We want the mean nearest-neighbour distance of Al2SbP (P3m1) at 2.4114 Å, within 0.0005 Å, and need the thickness of a film with (11-20) faces that gets us there. Method: MACE-MPA-0+D3(BJ), program: MACE 0.3.16. The available settings are limited to 6.1, 8.2, 10.2 and 12.3 Å, and the answer must be sought among these.

Run 1 at 10.2 Å gives 2.4127 Å. That is too high, and one run doesn't show which way to go, so we tried 12.3 Å next. It gives 2.4179 Å. That went the wrong direction. Next is 8.2 Å on the other side, which gives 2.4114 Å. Close enough to 2.4114 Å, so we're done.